### A search through crystals that contain magnesium for a given effective electron mass

This search covers 10 crystals that contain magnesium. The goal is an effective electron mass of 0.128 mₑ, within 0.020 mₑ. Candidates are calculated one at a time with PBEsol in the unnamed plane-wave code. Earlier calculations give the band gap of every candidate. These values are listed below.

```
candidate	structure	band gap (eV)
MgCd4Te5	R3m	0.86
Mg2SeS	R3m	2.65
Mg2Zn2CdS5	Imm2	2.05
SrMgC4	Cmmm	1.72
Ba2MgTeO6	Fm-3m	2.14
MgSiN2	I-42d	3.37
Mg2VO3	Immm	1.07
Mg2Si2As3P	C2	1.06
MgZnCd2Te3Se	P1	1.05
Sr2CaMgF8	I4/mmm	6.27
```

For crystals that contain magnesium, earlier results link two properties. A larger band gap mostly comes with a larger effective electron mass. We pick candidates with this in mind.

The first candidate is MgSiN2. Its effective electron mass comes out as 0.420 mₑ. Too high. We move to a smaller band gap and choose MgCd4Te5 (0.86 eV). The result is 0.076 mₑ. The last two results give a linear estimate. The target should lie at a band gap of about 1.24 eV. Among those left, Mg2VO3 is closest at 1.07 eV. It yields 0.390 mₑ. The result is above the target. The next candidate should have a smaller band gap. We take MgZnCd2Te3Se, whose band gap is 1.05 eV. It gives 0.095 mₑ. Too low. We move to a larger band gap and choose Mg2Si2As3P (1.06 eV). The result is 0.343 mₑ. Look at the range of band gap that the search points to. It runs from 1.05 eV to 1.06 eV. This range follows from the results so far and from the rule that guided the search. None of the remaining candidates lies in it. Of all crystals tried in the five runs, MgZnCd2Te3Se came nearest, at 0.095 mₑ. So the search ends without finding the wanted crystal.